Finding a target minimum direct gap among crystals of four elements

We search 11 crystals of four elements for one whose minimum direct gap equals 1.4 eV within 0.2 eV. Each candidate in turn gets a calculation with HSE06 in VASP 6.6.1. PBEsol provides the relaxed crystal structures that these calculations start from. The known mean atomic mass of all candidates appears in the following table.

| candidate | mean atomic mass (u) |
|---|---|
| Ba2YNbO6 (Fm-3m) | 55.2 |
| Al2Ga3SbAs4 (R3m) | 68.5 |
| LaH3C3O6 (R3m) | 21.1 |
| K3LiCr2O8 (P-3m1) | 25.4 |
| La2ScAlO6 (I4/m) | 44.6 |
| GaIn2As2P (P3m1) | 80.0 |
| NaV4SbO12 (P-1) | 30.0 |
| BaSn2PbO6 (I4mm) | 67.8 |
| Ca3BPO3 (P6_3/mmc) | 26.3 |
| SrLa3As3S (P-6m2) | 95.1 |
| ZrHf2TiO8 (I-42m) | 52.0 |

To choose among the candidates, the search uses what earlier results show for crystals of four elements, namely that a higher mean atomic mass mostly comes with a smaller minimum direct gap. A first calculation for Ba2YNbO6 yields 4.5 eV. A higher mean atomic mass should bring the value down, so we try SrLa3As3S (95.1 u) and find 1.5 eV. This crystal is therefore the one the search looks for.